We sought the biaxial strain in its plane at which the film height of Ge2PBr (single layer) reaches 8.50 Å to within 0.01 Å, using LDA calculations in CP2K 2026.2. Runs are available at -2, -1, 0, +1 and +2 % and at no other settings.

We began at +2 %, which yielded 8.29 Å. The result at the limiting setting was too low, which left a single direction open for the search. The value obtained with 0 % was 8.38 Å. A straight line through the last two points reaches the target at about −2.7 %. The nearest available setting is −2 %, which gave 8.50 Å. With this value inside the tolerance, the search was concluded.

All of the runs discussed so far are collected in the following table, in the sequence in which they were performed.

| strain (%) | height (Å) |
|---|---|
| 2 | 8.29 |
| 0 | 8.38 |
| −2 | 8.50 |